Using FLEUR with WC, minimum direct gap is calculated candidate by candidate to find which of 13 crystals of space group R3m reaches 1.296 eV within 0.100 eV. Before the present calculations, each structure was relaxed with PBE. Known values of mean atomic mass for all candidates are given in the following table.

<table>
<tr><th>candidate</th><th>mean atomic mass (u)</th></tr>
<tr><td>Zn4CdS5</td><td>53.42</td></tr>
<tr><td>Zr2Co2SbAs</td><td>82.83</td></tr>
<tr><td>AlInP2</td><td>50.94</td></tr>
<tr><td>Ga2CS</td><td>45.88</td></tr>
<tr><td>GaAlAs2</td><td>61.64</td></tr>
<tr><td>GaAlP2</td><td>39.66</td></tr>
<tr><td>LiNbO3</td><td>29.57</td></tr>
<tr><td>Ga3InP4</td><td>55.99</td></tr>
<tr><td>NaNbO3</td><td>32.78</td></tr>
<tr><td>BaPbSO</td><td>98.15</td></tr>
<tr><td>KNbO3</td><td>36.00</td></tr>
<tr><td>LiYTe2</td><td>87.76</td></tr>
<tr><td>Zr2Co2BiSb</td><td>105.18</td></tr>
</table>

Earlier results for crystals of space group R3m indicate that those with a higher mean atomic mass mostly have a smaller minimum direct gap, which is used to guide the search.

We begin with GaAlP2, obtaining 1.628 eV. Next is AlInP2, whose mean atomic mass of 50.94 u is higher. Its result is 1.317 eV. Since this agrees with the target of 1.296 eV, the search ends with this crystal.